This section searches 11 crystals that contain germanium for one with a transverse speed of sound of 2.731 km/s. A deviation of 0.100 km/s is allowed. Each candidate is calculated separately with r2SCAN in GPAW.

For each candidate, the mean nearest-neighbour distance is already known from earlier work. The table shows these values.

| candidate | structure | mean nearest-neighbour distance (Å) |
|---|---|---|
| GeSnTe2 | P4/mmm | 3.08 |
| Ga4Ge2SeS | I-4 | 2.44 |
| Ge5C3 | P-43m | 2.09 |
| Ge3C | P-4m2 | 2.17 |
| GeSnSe2 | P4/mmm | 2.91 |
| Mg2Ge | antifluorite | 2.76 |
| CsGeCl3 | cubic perovskite | 2.84 |
| GeSiC2 | P3m1 | 1.88 |
| GeSe2 | I-42d | 2.37 |
| GeSnS2 | P4/mmm | 2.80 |
| GeSn | NiAs type | 2.89 |

We use a trend to guide the search. For crystals that contain germanium, earlier results link a larger mean nearest-neighbour distance to a lower transverse speed of sound in most cases.

1. The first candidate is GeSn. Its transverse speed of sound comes out as 1.777 km/s.
2. This result is too low. So the next candidate should have a smaller mean nearest-neighbour distance. I chose Mg2Ge, with a mean nearest-neighbour distance of 2.76 Å. It gives 3.983 km/s.
3. A linear estimate from the last two results gives a mean nearest-neighbour distance of about 2.83 Å. The closest remaining candidate is CsGeCl3, at 2.84 Å. Its result is 2.227 km/s.
4. I drew a straight line through the last two results. It meets the target at a mean nearest-neighbour distance of roughly 2.82 Å. GeSnS2 is nearest to this, with 2.80 Å, and gives 2.735 km/s.

The target of 2.731 km/s is met within the tolerance. The search over crystals took four runs.